# Finding the biaxial strain in the (010) plane that gives KLaPdO3 (C2/m) a chosen density

This part searches for a value of the biaxial strain in the (010) plane that brings the density of KLaPdO3 (C2/m) to 5.63 g/cm³. Results within 0.01 g/cm³ count as a match. The method is PBE, and the program is VASP 6.6.1. We were limited to runs at -1.6, -0.8, 0, +0.8 and +1.6 %.

The first run, at 0 %, gives 5.56 g/cm³. So far the result is too low. Since stretching a crystal usually lowers its density, the next setting should be −1.6 %. The run with −1.6 % gives 5.70 g/cm³. I drew a straight line through the last two results. It meets the target at about −0.80 %. The nearest setting is −0.8 %, which gives 5.63 g/cm³. This result is within the tolerance of the target. The search ends here.